The question addressed is at which biaxial strain in the (0001) plane the volume per atom of TiWN (P31m) comes to 12.194 Å³, within 0.030 Å³. It is answered with PBE calculations in GPAW 26.7.0. The available settings are limited to -2.4, -1.2, 0, +1.2 and +2.4 %.

A first run is made at -2.4 % and gives 11.878 Å³. Because stretching a crystal usually gives it more volume, and the value so far is too low, the search was moved to -1.2 %. A value of 12.037 Å³ was found.

From a straight line through the two most recent results, the target is expected near 0.0 %. At 0 %, the closest available setting, 12.202 Å³ is obtained. This lies within the tolerance of the target, and the search is stopped here.